### Selection of films with (010) faces by ionisation energy

The objective is to find, among 15 films with (010) faces, a crystal whose ionisation energy is 6.7 eV within 0.1 eV. Each candidate is calculated separately with PBEsol in CP2K. The geometries were taken from an earlier relaxation with r2SCAN.

For each candidate, the band gap is already known from previous calculations and is listed below.

| candidate | crystal structure | film | band gap (eV) |
|---|---|---|---|
| Sr3P4(010) | Fdd2 | 8.6 Å | 0.993 |
| Na3In2CoO6(010) | C2/m | 4.7 Å | 0.291 |
| CuAgS(010) | Pnma | 5.9 Å | 1.485 |
| KSeCN(010) | Pbcm | 6.7 Å | 3.707 |
| Sc2HfGeO7(010) | Cm | 8.8 Å | 3.909 |
| ScTaO4(010) | P-1 | 10.2 Å | 2.761 |
| Al2Se3(010) | Cc | 6.7 Å | 2.042 |
| YScN2(010) | C2/m | 9.9 Å | 0.594 |
| YCN(010) | C2/m | 9.3 Å | 0.342 |
| MgZn2O3(010) | Imm2 | 14.5 Å | 1.488 |
| AlGa2In2P5(010) | Cm | 7.9 Å | 1.279 |
| Li5AlO4(010) | Pmmn | 12.8 Å | 3.315 |
| Ga4CdBi4S(010) | R3m | 6.6 Å | 0.150 |
| Al3SbPN(010) | Cm | 5.4 Å | 0.354 |
| YNbO4(010) | C2/c | 5.5 Å | 4.061 |

For films with (010) faces, earlier results indicate that the ionisation energy is mostly higher where the band gap is larger. This trend is used to select the next candidate.

The search begins with Li5AlO4(010). Its ionisation energy is calculated as 4.9 eV.

To raise the result, the next crystal has a larger band gap: YNbO4(010), at 4.061 eV. Its calculation gives 7.2 eV.

A straight line through the last two results puts the target at a band gap of about 3.899 eV. Of the remaining candidates, Sc2HfGeO7(010) comes nearest (3.909 eV), and it gives 6.7 eV.

This is the crystal in question, and no further candidates are examined.